Which of 10 crystals of three elements has a maximum zone-centre phonon frequency without LO shift of 456.1 cm⁻¹, within 20.0 cm⁻¹? We calculate the maximum zone-centre phonon frequency without LO shift for one candidate at a time, with MACE-MPA-0 in MACE 0.3.16. Each candidate's mean atomic mass is already available:

```
candidate,structure,mean atomic mass (u)
AlPt2Mo,Pmm2,128.27
Mn3Ni4Pd,Cmmm,63.25
ScIn5N6,Pmm2,58.59
CsCuCl2,P4/nmm,66.84
CsKI2,P-3m1,106.45
HfMo2N3,P-6m2,68.74
InSbSe3,Immm,94.70
Ru6Si2Ge,P-62m,81.69
Mn3AlCo4,Im-3m,53.44
Mg3Cu5O8,Pm,32.41
```

Earlier results for crystals of three elements show that those with a higher mean atomic mass mostly have a lower maximum zone-centre phonon frequency without LO shift. We use this to guide the choice.

Starting with Mn3Ni4Pd, we get a maximum zone-centre phonon frequency without LO shift of 261.2 cm⁻¹. This lies below the target. A crystal with a lower mean atomic mass comes next, namely Mg3Cu5O8 (32.41 u), and the result is 528.0 cm⁻¹. This lies above the target. A crystal with a higher mean atomic mass comes next, namely Mn3AlCo4 (53.44 u), and the result is 365.4 cm⁻¹. The search ends here without a match. From the results so far and the search rule, the crystal we want should have a mean atomic mass between 32.41 u and 53.44 u, but none of the untried candidates falls in that range. The closest result was that of Mg3Cu5O8, at 528.0 cm⁻¹.